## Searching among crystals of space group I-42m for a crystal with a chosen band gap

The aim is to find which of 16 crystals of space group I-42m has a band gap of 3.948 eV, within 0.200 eV, calculating one candidate at a time with AM05 in VASP. From earlier calculations, mean nearest-neighbour distance is already known for each candidate:

| candidate | mean nearest-neighbour distance (Å) |
|---|---|
| ZnCu2GeSe4 | 2.3958 |
| Zn2InCuS4 | 2.3211 |
| Zn2GaCuTe4 | 2.5882 |
| LuScAl2O6 | 1.9230 |
| ZnCu2SiTe4 | 2.5550 |
| Zn2AlCuS4 | 2.2862 |
| CaTi2PbO6 | 2.0708 |
| CaZr2PbO6 | 2.1779 |
| LuYAl2O6 | 1.9491 |
| Zn2GaCuS4 | 2.2949 |
| BaSrZr2O6 | 2.2140 |
| Cu3SbS4 | 2.2927 |
| Cu2HgSnS4 | 2.3430 |
| In2HgTe4 | 2.8222 |
| LaLuAl2O6 | 1.9830 |
| CdCu2GeSe4 | 2.4297 |

Guiding the choice is a rule from earlier results for crystals of space group I-42m: as mean nearest-neighbour distance rises, band gap mostly falls.

The search begins with In2HgTe4, which gives 0.460 eV.

Since the result is too low, Zn2AlCuS4 is chosen next for its smaller mean nearest-neighbour distance of 2.2862 Å, and it gives 1.770 eV.

The value lies below the target. A candidate with a smaller mean nearest-neighbour distance is needed. LuYAl2O6, at 1.9491 Å, gives 3.781 eV.

That matches 3.948 eV closely enough, so the search stops after three runs.